Which of 11 crystals of three elements has a minimum direct gap of 1.73 eV, within 0.07 eV? The minimum direct gap is calculated for one candidate at a time with TPSS in VASP. Structure relaxation was done separately, with rev-vdW-DF2, before these calculations. The mean atomic mass of each candidate is already known and is listed below.

```
candidate,mean atomic mass (u)
B6PN5 (R32),13.82
ZnSnTe2 (R3m),109.82
TlAuI4 (P2_1/c),151.49
Bi2Te2Se (R-3m),150.43
MoSeS (P-6m2),68.99
InB2N3 (Cmcm),29.74
WTeSe (P-3m1),130.14
CdPbO2 (P4mm),87.90
AlBN2 (P-6m2),16.45
GeSn3O4 (I4mm),61.59
WMoS4 (Pmma),68.01
```

In earlier results for crystals of three elements, the minimum direct gap is mostly smaller when the mean atomic mass is higher. This is used to choose the next candidate.

For AlBN2, the first candidate, the minimum direct gap comes out as 2.44 eV.

Since the value is above the target, a candidate with a higher mean atomic mass follows: GeSn3O4, at 61.59 u. Result: 1.75 eV.

This is the crystal that was looked for, after two runs.